### Finding the biaxial strain in the (0001) plane that gives AlBN2 (P3m1) a chosen density

Target: a density of 3.34 g/cm³ for AlBN2 (P3m1), within 0.01 g/cm³. The setting to vary is the biaxial strain in the (0001) plane. All runs use PBE in VASP 6.6.1. Settings are fixed in advance. They are -3.6, -2.4, -1.2 and 0 %, and runs are possible at these only.

First run: at −3.6 %, the value is 3.48 g/cm³. So far the result is too high. Since stretching a crystal usually lowers its density, the search moves to −2.4 %. That run gives 3.41 g/cm³.

The last two runs suggest, on a straight line, a setting of about −1.2 %. The nearest available one is −1.2 %. At −1.2 %, the value is 3.34 g/cm³. The target is met at −1.2 %, with 3.34 g/cm³. In all, three runs were made.